The question for this part of the work was which of 9 crystals of space group P4/mmm that contain oxygen reaches a longitudinal speed of sound of 4.266 km/s, within 0.080 km/s. We answered it with MACE-MPA-0 calculations in MACE, one candidate after another. The table below gives the mean atomic mass of each candidate, which was known before the search began.

| candidate | mean atomic mass (u) |
|---|---|
| Ca2ZrTaO6 | 44.8 |
| EuHfSO2 | 78.9 |
| EuTiSO2 | 52.8 |
| SrPbO2 | 81.7 |
| KGdCo2O6 | 41.0 |
| BaTaPO2 | 76.3 |
| Ba2ZrRuO6 | 56.3 |
| EuZrSO2 | 61.4 |
| LuScAl2O6 | 37.0 |

Since earlier work on crystals of space group P4/mmm that contain oxygen found that a higher mean atomic mass usually accompanies a lower longitudinal speed of sound, the candidates were chosen with this in mind.

Our starting point was BaTaPO2, for which the calculation gave 5.277 km/s. Since the value lay above the target, the next candidate was SrPbO2, which has a higher mean atomic mass of 81.7 u, and its calculation returned 4.285 km/s. That matches the target of 4.266 km/s, and the search was complete.